Calculations with MACE-MPA-0 in MACE 0.3.16 were used to find the biaxial strain in the (0001) plane at which Ta2GeSnC2 (P3m1) attains a strain normal to the plane of −0.89 %, within 0.09 %. Only the values -1, -0.5, +0.5 and +1 % can be sampled in the calculations.

A first run was made at +0.5 % and gave −0.45 %.

Because a crystal that is stretched in a plane usually gets thinner across it, a value that is too high indicates on which side the next setting should lie. Accordingly, +1 % was tried, with a result of −0.89 %.

The search was concluded at +1 %, where −0.89 % meets the target, after two runs.